# Films that contain oxygen: screening for a target ionisation energy

Which of 11 films that contain oxygen has an ionisation energy of 7.24 eV, within 0.10 eV? We calculate the ionisation energy one candidate at a time with PBEsol in SIESTA.

The following table collects the band gap of the candidates from earlier calculations.

```
candidate       crystal structure                   film  band gap (eV)
KLaHf2O6(100)               I-42m                  5.7 Å          3.837
Ta2O5(001)                   C2/m                 13.8 Å          1.950
Li2TaNbO6(010)               Amm2                  6.6 Å          3.901
TiO2(001)                    C2/m                 12.5 Å          2.508
SiO2(0001)                 P3_221                  9.1 Å          3.781
ZnGeO3(11-20)                 R-3                  5.0 Å          2.121
YTaO4(010)                   P2/c                  5.4 Å          4.617
BaHfAg2O4(010)               C2/m                  6.8 Å          2.210
Al4GeO8(001)                 C2/m                  7.6 Å          1.724
Si2SO3(100)                     –  8 Å, S at the surface          0.519
LiAlO2(001)              P4_12_12                  6.3 Å          3.867
```

The search relies on earlier results for films that contain oxygen, in which a larger band gap mostly comes with a higher ionisation energy.

Our first calculation, for Si2SO3(100), yields an ionisation energy of 4.18 eV.

We are below the target and move to a larger band gap: SiO2(0001), at 3.781 eV, yields 8.45 eV.

The linear estimate through the last two points is a band gap of 2.857 eV. The nearest candidate still open is TiO2(001), with 2.508 eV. The result is 6.78 eV.

This report ends the search with no match. The results and the search rule narrow the band gap of the wanted crystal to a range from 2.508 eV to 3.781 eV. The candidates we have not yet tried all lie outside that range. Of the results we have, TiO2(001)'s 6.78 eV comes closest.